Which of 9 crystals that contain gallium reaches a band gap of 1.0 eV, within 0.2 eV? To answer this, I computed the band gap of one candidate at a time with HSE06+D3(BJ)-ATM in the unnamed code. Before these calculations, I had relaxed all structures with PBEsol.

The table below gives the known mean atomic mass of every candidate.

```
candidate,structure,mean atomic mass (u)
Sc4GaInN6,Pm,37
ScAlGa2O6,P1,31
Ga2InN3,I-4m2,49
Ga2In2Bi2SbAs,R3m,123
Al2Ga3SbN6,P3m1,39
Ga2InP3,I-4m2,58
Ga3AlAs4,R3m,67
GaInBiSb,R3m,129
ScAl3Ga2N6,Cm,29
```

I chose candidates using a trend seen in earlier results for crystals that contain gallium: those with a higher mean atomic mass mostly have a smaller band gap.

The search opened with ScAl3Ga2N6, which yielded 4.3 eV. With the result too high, I selected Ga2In2Bi2SbAs, which has a higher mean atomic mass of 123 u. It yielded 0.0 eV. Since the result is below the target, the next candidate was Ga3AlAs4, with a lower mean atomic mass of 67 u. This gave 1.6 eV. After three runs, the search ends without a match. The results so far, together with the rule that guided the search, place the wanted crystal at a mean atomic mass between 67 u and 123 u, yet none of the untried candidates falls in that interval. The closest value I obtained was 1.6 eV, for Ga3AlAs4.